# Finding the biaxial strain in the (0001) plane that sets the effective electron mass of LaLuAl2O6 (R32)

For LaLuAl2O6 (R32), the biaxial strain in the (0001) plane is changed until the effective electron mass is 1.270 mₑ, within 0.030 mₑ. All runs are done with r2SCAN in VASP. Only the values -2.4, -1.2, 0, +1.2 and +2.4 % can be sampled in the calculations.

We start at 0 %. The result is 1.467 mₑ. The value is too high. A second run, at +1.2 %, is needed to see which way to go. It gives 1.595 mₑ. The last two runs, joined by a straight line, point to about −1.8 %. At −2.4 %, the nearest available setting, the result is 1.265 mₑ. This meets the target of 1.270 mₑ within the tolerance. The search ends.